Goal: the biaxial strain in the (0001) plane that brings the volume per atom of NiCu (P-6m2) to 11.094 Å³, within 0.020 Å³. Each run is a calculation with PET-OMat-S in UPET. Runs are possible only at the following settings: -3, -2, -1 and 0 %.

I start at 0 %, which gives 11.234 Å³.

So far the result is too high. It is known that stretching a crystal usually gives it more volume. That points to -1 % as the next setting, and it gives 11.082 Å³. This lies within the tolerance of the target, so the search ends here.